A formation energy to order: choosing from crystals that contain vanadium

Which of 13 crystals that contain vanadium has a formation energy of -2.51 eV/atom, within 0.10 eV/atom? I calculated the formation energy with PBEsol in VASP, one candidate at a time.

For each candidate, the mean nearest-neighbour distance is known from earlier calculations. Here are the values.

| candidate | structure | mean nearest-neighbour distance (Å) |
|---|---|---|
| Ti2TaVMo2 | Imm2 | 2.687 |
| TaVTe2 | R-3m | 2.758 |
| V2O5 | Pmm2 | 1.754 |
| VMo7N8 | P3m1 | 2.118 |
| Ta2V2CN3 | C2/m | 2.091 |
| VCo4Ru5 | P4/mmm | 2.497 |
| VPbO3 | cubic perovskite | 2.084 |
| VAgS2 | R3m | 2.454 |
| VCoNiSi3 | R3m | 2.311 |
| TaVO4 | Cmc2_1 | 1.937 |
| Ti2NbVO8 | Cm | 1.870 |
| VCrCN | P4/mmm | 2.026 |
| VAlMoGe3 | Cm | 2.634 |

Earlier results offer a useful hint for crystals that contain vanadium. Those with a larger mean nearest-neighbour distance mostly also have a higher formation energy, so I chose with that in mind. The search opens with VPbO3, whose formation energy turns out to be -1.99 eV/atom. The result is above the target, so I picked Ti2NbVO8, whose mean nearest-neighbour distance is smaller at 1.870 Å. It gives -2.87 eV/atom. A straight line through the last two results puts the target at a mean nearest-neighbour distance of about 1.958 Å. Of the remaining candidates, TaVO4 comes nearest (1.937 Å), and it gives -2.49 eV/atom. So this is the crystal the search was meant to find.